We ask which of 14 films with (10-10) faces has an ionisation energy of 5.600 eV, within 0.100 eV. We compute the ionisation energy for one candidate at a time with PBE in GPAW. The geometries come from an earlier relaxation with PBEsol. For each candidate, the band gap is known from previous calculations. These values are shown below.

| candidate | crystal structure | film | band gap (eV) |
|---|---|---|---|
| Cd4TeSe3(10-10) | – | 15 Å, Te at the surface | 0.653 |
| AlN(10-10) | wurtzite | 16.2 Å | 2.830 |
| BN(10-10) | wurtzite | 8.8 Å | 3.761 |
| GaInS3(10-10) | R32 | 3.7 Å | 1.902 |
| Ga4InN5(10-10) | – | 14 Å, In at the surface | 0.600 |
| ZnSe(10-10) | wurtzite | 6.9 Å | 1.964 |
| AlGa2N3(10-10) | – | 8 Å, Al at the surface | 1.873 |
| InN(10-10) | wurtzite | 6.1 Å | 0.614 |
| InAs(10-10) | wurtzite | 18.7 Å | 0.341 |
| Li3N(10-10) | P6/mmm | 9.4 Å | 0.894 |
| GaAs(10-10) | – | 10 Å, As at the surface | 1.088 |
| K2HfSb2S6(10-10) | P-3 | 5.9 Å | 0.925 |
| BaNaP(10-10) | P-62m | 13.6 Å | 0.596 |
| Zn3Te2S(10-10) | – | 11 Å, S at the surface | 1.442 |

Among films with (10-10) faces, those with a larger band gap mostly have a higher ionisation energy, according to earlier results. The search uses this trend.

We start with Cd4TeSe3(10-10), which gives 5.077 eV. The result undershoots. A larger band gap should help, so we take K2HfSb2S6(10-10) (0.925 eV). It returns 4.319 eV. K2HfSb2S6(10-10) does not follow the trend. Its result moves away from the target, so the band gap is not the sole guide. The search goes on. Since the value is below the target, we try ZnSe(10-10), with a larger band gap of 1.964 eV. This gives 5.672 eV. The target, 5.600 eV, is thus met by this crystal. In total the search took three runs.